**Finding a crystal with a chosen maximum gap near the Fermi level among magnesium-doped crystals**

Which of these 9 magnesium-doped crystals has a maximum gap near the Fermi level of 3.6 eV, within 0.1 eV? I calculate the maximum gap near the Fermi level one candidate at a time, with PBEsol in the unnamed code.

Known distances to the site's neighbours of the candidates, from earlier calculations:

| candidate | crystal structure | defect | mean distance to neighbours (Å) |
|---|---|---|---|
| SiO2 | rutile | Mg-doped, cell of 48 atoms | 1.943 |
| CdSe | zinc blende | Mg-doped, cell of 32 atoms | 2.577 |
| Ga3InP4 | Amm2 | Mg-doped, cell of 32 atoms | 2.456 |
| AlGa2In2P5 | Cm | Mg-doped, cell of 30 atoms | 2.495 |
| AlGaInP3 | P3m1 | Mg-doped, +1% biaxial strain in the (0001) plane, cell of 24 atoms | 2.490 |
| LiZrAlPd | F-43m | Mg-doped, cell of 32 atoms | 2.787 |
| GaAl3N4 | Pm | Mg-doped, cell of 32 atoms | 2.044 |
| LiO | P6_3/mmc | Mg-doped, cell of 32 atoms | 2.010 |
| Na4TiP2O9 | Cmme | Mg-doped, cell of 32 atoms | 2.106 |

For magnesium-doped crystals, I know from earlier results that the maximum gap near the Fermi level is mostly smaller when the distance to the site's neighbours is larger. I pick candidates accordingly.

The first calculation, for Mg-doped AlGa2In2P5, gives 1.4 eV. That is below the target. Next is Mg-doped Na4TiP2O9, with a smaller distance to the site's neighbours of 2.106 Å. Result: 3.6 eV. That matches 3.6 eV, so the search ends here.